**Finding the biaxial strain in the (001) plane at which GeS2 (Ibam) reaches a set effective hole mass**

At which biaxial strain in the (001) plane does the effective hole mass of GeS2 (Ibam) reach 1.523 mₑ, within 0.020 mₑ? rVV10 calculations in the unnamed plane-wave code answer this. Only the settings -2.4, -1.2, 0, +1.2 and +2.4 % can be computed.

At 0 %, the first run yields 1.654 mₑ.

Above the target, and with one run the way to go is unclear. The run at +1.2 % gives 1.772 mₑ.

By a linear estimate the target lies at about -1.3 %. The run at -1.2 %, the nearest setting, gives 1.531 mₑ.

The result lies close enough to 1.523 mₑ, within the tolerance, and the search is complete.